## Finding the right mean nearest-neighbour distance among crystals of the NiAs type

Which of 10 crystals of the NiAs type had a mean nearest-neighbour distance of 2.703 Å, within 0.020 Å? The mean nearest-neighbour distance was calculated for one candidate at a time with SevenNet-l3i5 in SevenNet.

The mean atomic mass was already known for every candidate, as the table below lists.

```
candidate  mean atomic mass (u)
CuIr                      127.9
ZnSe                       72.2
ZnS                        48.7
PtBi                      202.0
NiS                        45.4
ZrS                        61.6
SiGe                       50.4
ZnTe                       96.5
CoAs                       66.9
GaAs                       72.3
```

The choice of candidates drew on a pattern seen earlier in crystals of the NiAs type: where the mean atomic mass was higher, the mean nearest-neighbour distance was mostly larger as well.

ZnTe was calculated first. Its mean nearest-neighbour distance came to 2.894 Å. The value was too high, pointing to a lower mean atomic mass. The next candidate, NiS with 45.4 u, gave 2.373 Å. Joining the last two results with a straight line suggested a mean atomic mass near 77.8 u. GaAs, at 72.3 u, was the nearest remaining choice and gave 2.711 Å. GaAs met the target with 2.711 Å, after three runs.